### Searching among crystals of three elements for a chosen mean nearest-neighbour distance

Goal: find which of 8 crystals of three elements has a mean nearest-neighbour distance of 2.6330 Å, within 0.0400 Å. We calculate the mean nearest-neighbour distance one candidate at a time with PBEsol in Quantum ESPRESSO.

Each candidate comes with a known mean atomic mass, as follows:

```
candidate         mean atomic mass (u)
Ba3Al2Si2 (Immm)                    75
Ca3SbP (Pmm2)                       55
RbAlH4 (I-4m2)                      19
TiNbO4 (Pnc2)                       34
AlCu2Ag (P2/m)                      65
Rb2HgF4 (I4/mmm)                    64
Sc3GaN4 (P-6m2)                     33
TaNb3N5 (Cm)                        59
```

Among crystals of three elements, a higher mean atomic mass mostly goes with a larger mean nearest-neighbour distance, according to earlier results. The search uses this to pick candidates.

Starting candidate TaNb3N5. Result: 2.0995 Å. Since the value is too low, we try Ba3Al2Si2, which has a higher mean atomic mass (75 u). Result: 2.9342 Å. Linear estimate: a mean atomic mass of about 69 u. Nearest remaining candidate: AlCu2Ag (65 u). Result: 2.6298 Å. This is the crystal we want, and the search ends.